We look for an elastic constant C33 of 313.65 GPa, within 5.00 GPa, among 8 crystals of space group R-3m that contain carbon. One crystal is calculated at a time. The method is PET-MAD-S 1.6, and the program is UPET 0.3.1. The table below lists the volume per atom of each candidate. These values come from earlier calculations.

```
candidate   volume per atom (Å³)
HfTa2Nb2C5                11.412
Hf5C2N3                   12.008
CaAs2C                    29.309
YHfC2                     14.281
V2SiC                     11.365
Sc2Nb2CN3                 11.322
Ta2SiC                    13.733
Ta4Nb3C7                  11.202
```

For crystals of space group R-3m that contain carbon, earlier data link volume per atom and elastic constant C33 in opposite directions. A larger volume per atom mostly comes with a lower elastic constant C33. The search follows this link.

For V2SiC, the first candidate, the elastic constant C33 is 383.38 GPa.

The result is above the target. The next candidate should have a larger volume per atom. That is YHfC2, at 14.281 Å³, which gives 277.81 GPa.

From a straight line through the last two results, the volume per atom should be about 13.291 Å³. Ta2SiC, with 13.733 Å³, is the nearest one left. It gives 355.39 GPa.

Result: none found. The volume per atom sought lies between 13.733 Å³ and 14.281 Å³, judging by the search rule and the data gathered. Every candidate inside that window has already been tried. The best result belongs to YHfC2, at 277.81 GPa.